# The shear modulus of crystals of four elements and the choice of a crystal

The task is to find which of 11 crystals of four elements has a shear modulus of 45 GPa, within 3 GPa. The shear modulus is calculated with PBEsol in the unnamed code, one candidate at a time.

Previous calculations provide the volume per atom for all candidates. They are shown in the table that follows.

| candidate | structure | volume per atom (Å³) |
|---|---|---|
| Ba2ZrPbO6 | Fm-3m | 15.1 |
| ZnCd3Te2Se2 | Cmm2 | 29.4 |
| Ba3ZrSn2O9 | P-3m1 | 14.2 |
| Sc2Ga4FeGe2 | I4/mmm | 16.7 |
| Zn4BeTe2Se3 | Imm2 | 23.3 |
| Cu2ZnSnS4 | I-42m | 19.4 |
| Ni3Pd2PtSi3 | Amm2 | 12.4 |
| ZnCd4Te3Se2 | R3m | 30.4 |
| Sc2AlGaN4 | Cm | 10.1 |
| AlAg2BS4 | I-4 | 18.1 |
| KNaNb2O6 | R3m | 12.6 |

For crystals of four elements, previous results indicate that the volume per atom and the shear modulus tend to move in opposite directions, those with a larger volume per atom mostly having a lower shear modulus. We use this to pick candidates.

The search starts with AlAg2BS4. Its shear modulus is 24 GPa.

This is too low, so the next candidate should have a smaller volume per atom: Ba2ZrPbO6, with a volume per atom of 15.1 Å³. It gives 79 GPa.

By a linear estimate the target should lie at a volume per atom of about 17.0 Å³. No remaining candidate is closer than Sc2Ga4FeGe2, at 16.7 Å³, and its result is 47 GPa.

This crystal satisfies the search, which ends here after three runs.